Target formation energy within crystals that contain tin

Which of 10 crystals that contain tin has a formation energy of −0.8251 eV/atom, within 0.0400 eV/atom? The formation energy is calculated with PBE+D3(BJ) in VASP, one candidate at a time. The mean nearest-neighbour distance of each candidate, known from earlier calculations:

\begin{tabular}{lr}
\hline
candidate & mean nearest-neighbour distance (Å) \\
\hline
CdSn5O6 (Pmm2) & 2.196 \\
Mo2Sn2SeS7 (Pm) & 2.403 \\
Ti3SnS8 (P-3m1) & 2.440 \\
CuSn7O8 (I4mm) & 2.189 \\
CdSn3O4 (Amm2) & 2.192 \\
SnCl4 (P2/c) & 2.414 \\
Sn5SeS9 (Cm) & 2.586 \\
CdSnO2 (Amm2) & 2.178 \\
Sn3Te4Se2 (P3m1) & 2.941 \\
HfSn3Te8 (P2/m) & 2.936 \\
\hline
\end{tabular}

Among crystals that contain tin, a larger mean nearest-neighbour distance has mostly gone with a higher formation energy in earlier results, and the choice follows this. First: HfSn3Te8, with a formation energy of −0.2741 eV/atom. Above the target. A smaller mean nearest-neighbour distance is tried with Ti3SnS8 (2.440 Å), which gives −1.1263 eV/atom. The last two results, on a straight line, call for a mean nearest-neighbour distance near 2.615 Å. Sn5SeS9 comes closest with 2.586 Å and gives −0.5106 eV/atom. After three runs, the search stops without a result. The results so far and the rule behind the search put the mean nearest-neighbour distance of the wanted crystal between 2.440 Å and 2.586 Å. No untried candidate lies in that range. The closest result was Ti3SnS8, with −1.1263 eV/atom.